At which strain along [010] under uniaxial stress does the mean nearest-neighbour distance of FeCoNiPd (Pmmm) come to 2.5373 Å, to within 0.0010 Å? We answer this question with PBEsol calculations in VASP. Runs may be carried out at -3, -1.5, 0, +1.5 and +3 %, and at no other settings.

The calculation at 0 %, our starting point, gives 2.5248 Å. As the value found so far is too low and stretching a crystal usually moves its atoms apart, the search continues with +3 %. The result at this setting is 2.5369 Å. The result is within the tolerance, so the target of 2.5373 Å is met and no further runs are needed.